The goal is a crystal with a shear modulus of 31 GPa. A deviation of up to 2 GPa is accepted. There are 13 crystals that contain phosphorus to choose from. We calculate them one by one with PBE in VASP 6.6.1.

The following table lists the mean nearest-neighbour distance of the candidates. All values come from earlier calculations.

| candidate | structure | mean nearest-neighbour distance (Å) |
|---|---|---|
| Ru2P | antifluorite | 2.4005 |
| Mg2PCl | R3m | 2.4749 |
| BeCdSn2P4 | I-4 | 2.3430 |
| OsAsP | Pmn2_1 | 2.3629 |
| RbScPBr | R3m | 2.8904 |
| Al4As3P | I-42m | 2.4289 |
| In4P3N | P-43m | 2.3805 |
| Al2GaP3 | P3m1 | 2.3822 |
| AlGaIn2As2P2 | Pmm2 | 2.4789 |
| Ga4AsP3 | P-43m | 2.4021 |
| Al2In4As3P3 | P3m1 | 2.5228 |
| Al3GaIn2P6 | Cm | 2.4109 |
| Cs2Na2PBr | P4mm | 3.2135 |

For crystals that contain phosphorus, a larger mean nearest-neighbour distance mostly goes with a lower shear modulus. The search uses this trend to pick candidates.

1. We start with Ga4AsP3. The calculated shear modulus is 48 GPa.
2. The result is too high. We turn to a larger mean nearest-neighbour distance and choose Al2In4As3P3 (2.5228 Å). It yields 31 GPa.

This meets the target of 31 GPa, so the search ends here.